At which pressure does the volume per atom of Cu6PtIr3 (P-6m2) reach 12.93 Å³, within 0.02 Å³? We answer this with calculations using PBE+D3(BJ)-ATM in the unnamed plane-wave code. One practical point before we go on: calculations can be done only at 0, 2, 4, 6 and 8 GPa.

For a start, we try 0 GPa, which gives 13.06 Å³.
The current result is too high. We can use what we know, namely that pressure lowers the volume per atom, to pick 2 GPa as the next setting. It gives 12.94 Å³.
We have hit the target of 12.93 Å³ closely enough, so no more runs are needed. In total the search took two runs.